In this exercise we look among 15 crystals of space group P6_3/mmc for one with a density of 1.642 g/cm³, within 0.400 g/cm³. The density is calculated for one candidate at a time with PET-OMat-S in UPET 0.3.1. The mean atomic mass of every candidate is known in advance and is given in the following table.

| candidate | mean atomic mass (u) |
|---|---|
| ZrNi3 | 67 |
| Ni2Mo | 71 |
| InCu2 | 81 |
| InTlS2 | 96 |
| MnCoGe | 62 |
| LiZrTa | 93 |
| Mg | 24 |
| In2Pt3 | 163 |
| LaCuSi | 77 |
| Co3W | 90 |
| Ni2Si | 48 |
| MnCoPb | 107 |
| MnCoSn | 78 |
| Ce3Al | 112 |
| Ti3AlC2 | 32 |

The choice of candidates is guided by earlier results for crystals of space group P6_3/mmc, in which a higher mean atomic mass mostly comes with a higher density.

We start with InTlS2, whose density comes out as 6.420 g/cm³. The result lies above the target. Following the rule of thumb, we pick a crystal whose mean atomic mass is lower, namely Ti3AlC2 (32 u), and obtain 4.216 g/cm³. Since we are above the target, the next candidate should have a lower mean atomic mass. We choose Mg, whose mean atomic mass is 24 u, and get 1.773 g/cm³. With this result the search is over, because this crystal is the one being sought.